This search looks for the biaxial strain in the (010) plane that gives NbVO5 (Cm) a volume per atom of 12.772 Å³, within 0.030 Å³. All runs use PBEsol in GPAW 26.7.0. The available settings are -1.2, 0, +1.2 and +2.4 %. No others can be run.

Run 1, at 0 %: 12.978 Å³.

Stretching a crystal usually gives it more volume. The value so far is too high. So −1.2 % is tried next. It gives 12.775 Å³. This lies within the tolerance. The search ends.